For GeTe (R3m), I searched for the biaxial strain in the (0001) plane that gives a band gap of 1.06 eV, within 0.02 eV. The runs used GLLB-SC in GPAW. The crystal structures had been relaxed beforehand with r2SCAN, a different method from the one used here. At the moment the only settings I can compute are -2, -1, 0, +1 and +2 %.

Starting at 0 %, I got 0.88 eV. The value is below the target. With a single run the direction is unclear, so I tried +2 %. That gives 1.06 eV. That is within the tolerance, so the search stops here.